The task: find, among 9 crystals that contain beryllium, a crystal whose band gap comes within 0.300 eV of 2.426 eV. GPAW computes one candidate after the other with HSE06@PBE. Before these calculations, PBEsol relaxes the crystal structures.

The search can draw on the mean atomic mass, known for all candidates and listed below.

```json
[
  {"candidate": "BeAg2SiO4 (Pc)", "mean atomic mass (u)": 40},
  {"candidate": "Be3B2O6 (P4_2/mnm)", "mean atomic mass (u)": 13},
  {"candidate": "CaBe2N2 (P-3m1)", "mean atomic mass (u)": 17},
  {"candidate": "BeCdSeS (R3m)", "mean atomic mass (u)": 58},
  {"candidate": "MgBeSe2 (R-3m)", "mean atomic mass (u)": 48},
  {"candidate": "ZnBeO2 (I-42d)", "mean atomic mass (u)": 27},
  {"candidate": "BeF2 (P6_222)", "mean atomic mass (u)": 16},
  {"candidate": "BeTe (zinc blende)", "mean atomic mass (u)": 68},
  {"candidate": "BeCd3O4 (I-42m)", "mean atomic mass (u)": 51}
]
```

The search draws on a trend in earlier results for crystals that contain beryllium. Those with a higher mean atomic mass mostly show a smaller band gap.

The first candidate is BeF2, and its band gap comes out at 10.357 eV.

Since the value lies above the target, we choose BeTe for its higher mean atomic mass, 68 u. Its result is 2.574 eV.

This is the crystal the search is after, found after two runs.